At which strain along [0001] under uniaxial stress does ZnHg4Se5 (R3m) reach a uniaxial stress of 0.579 GPa, within 0.100 GPa? We settle this with PBEsol calculations done in VASP 6.6.1. Only the settings -2, -1, +1 and +2 % are available for runs.

The first run, at -2 %, gives -1.268 GPa.
Our current value was too low. Physics helps here: more stretching needs more tensile stress. That fixes the side of the next setting, -1 %, and the run there gave -0.639 GPa.
A linear estimate from the two most recent runs gives about +0.9 %. The nearest available setting is +1 %, which yields 0.646 GPa.
This result is inside the tolerance, so the search is complete.

All runs mentioned above appear in the table below, in the same order in which they were made.

| strain (%) | uniaxial stress (GPa) |
|---|---|
| -2 | -1.268 |
| -1 | -0.639 |
| 1 | 0.646 |